## Finding the biaxial strain in the (10-10) plane that gives KIn9Co2 (P6/mmm) the wanted in-plane stress

So here's the problem: for KIn9Co2 (P6/mmm), what biaxial strain in the (10-10) plane gives an in-plane stress of 1.609 GPa, to within 0.200 GPa? We'll work it out with MACE-MPA-0 calculations in MACE 0.3.16. We can only run the calculation at a fixed set of settings, namely -3, -1.5, +1.5 and +3 %.

So first we try +1.5 %. That gives 0.868 GPa.

The current value is too low. It is known that more stretching needs more tensile stress. Following that, the next setting is +3 %, with a result of 1.593 GPa.

So the result falls within the tolerance, and the search is finished after two runs.